Finding a wanted mean nearest-neighbour distance among crystals that contain calcium

Aim: among 13 crystals that contain calcium, find one with a mean nearest-neighbour distance of 2.79 Å, within 0.03 Å. Candidates are calculated one by one with LDA in CP2K 2026.2. Below, the mean atomic mass of each candidate, known in advance.

| candidate | structure | mean atomic mass (u) |
|---|---|---|
| CaMg2Sb2 | P-3m1 | 66.44 |
| CaSnO3 | R-3 | 41.36 |
| CaSiAs2 | I-42d | 54.50 |
| Ca2As | I4/mmm | 51.69 |
| Na2CaSnO4 | C2/m | 33.60 |
| Ca4P2O | I4/mmm | 34.04 |
| CaMg2Bi2 | P-3m1 | 101.33 |
| Ca3ZnO4 | Pm-3m | 31.20 |
| Ca3GeO | Imma | 41.77 |
| Ca4Sb2O | I4/mmm | 59.98 |
| CaGe2 | I4/mmm | 61.78 |
| Ca4As2O | I4/mmm | 46.59 |
| CaMgAlAgS4 | I-4 | 40.93 |

Since a higher mean atomic mass has mostly meant a larger mean nearest-neighbour distance for crystals that contain calcium in earlier results, the next candidate is picked by its mean atomic mass.

First up is Ca4Sb2O, at 2.63 Å. To go up, the next choice is CaMg2Sb2, whose mean atomic mass of 66.44 u is higher. It gives 2.90 Å. Linear estimate: a mean atomic mass of about 63.81 u. Nearest remaining candidate CaGe2 (61.78 u), result 2.80 Å. With this result the search has found its crystal, after three runs.